The question here is which pressure gives LiNbO2 (P3m1) a density of 5.66 g/cm³, to within 0.02 g/cm³. Calculations with PBE+D3(BJ), run in VASP 6.6.1, are used to answer it. Calculations are available only at the following settings: 0, 2, 4 and 6 GPa.

A first calculation at 6 GPa returns 5.88 g/cm³. So far the result is too high. It is known that pressure raises the density. The search therefore continues with 4 GPa, and the calculation returns 5.80 g/cm³.

From the last two results a linear estimate of 0.5 GPa follows. The nearest available setting to this is 0 GPa, which gives 5.63 g/cm³. Between 0 GPa and 4 GPa the value crosses the target. Trying 2 GPa, a setting in that interval, gives 5.72 g/cm³. The search ends without a match. Between 0 GPa and 2 GPa there is no further setting, and the target of 5.66 g/cm³ lies between their results. Neither is close enough. The nearer result belongs to 0 GPa, namely 5.63 g/cm³. Interpolating linearly, the target would be reached at about 0.7 GPa.

Each run mentioned above appears once in the table below, in the order of execution.

| pressure (GPa) | density (g/cm³) |
|---|---|
| 6 | 5.88 |
| 4 | 5.80 |
| 0 | 5.63 |
| 2 | 5.72 |